Determination of the biaxial strain in the (001) plane at which LuTaSi2O8 (I-4) attains a specified mean nearest-neighbour distance

This entry determines, by calculations with PBE in VASP, the biaxial strain in the (001) plane that brings the mean nearest-neighbour distance of LuTaSi2O8 (I-4) to 1.7559 Å within 0.0020 Å. Only the settings -1.2, 0, +1.2 and +2.4 % may be used for the runs.

A first run at 0 % gives 1.7449 Å.

It is known that stretching a crystal usually moves its atoms apart. With the current value too low, the appropriate next setting is therefore +2.4 %, giving 1.7659 Å.

From the last two runs, a linear estimate puts the target at about +1.3 %. At +1.2 %, the nearest setting to this, the result is 1.7553 Å.

This falls within the tolerance of the target, so the search ends.